**Finding a target ionisation energy among sheets that contain indium**

Which of 8 sheets that contain indium has an ionisation energy of 5.41 eV, within 0.05 eV? We calculate the ionisation energy with PBE in GPAW, one candidate at a time. The crystal structures come from an earlier relaxation with PBEsol. The band gap of each candidate is known from earlier calculations and appears below.

```
candidate  band gap (eV)
InSe                 1.7
InS                  2.0
MgIn2Se4             0.8
InTe                 1.7
GaInS2               2.1
In2Sb4Te9            0.2
In2Se3               1.3
InClO                2.8
```

Earlier results for sheets that contain indium show a trend: the band gaps and ionisation energies mostly rise together. This trend steers the choice of the next candidate.

The first calculation treats InS and yields 6.26 eV. That is too high, so the next candidate has a smaller band gap: In2Se3, at 1.3 eV. It gives 5.38 eV. This is the crystal sought. The search takes two runs in all.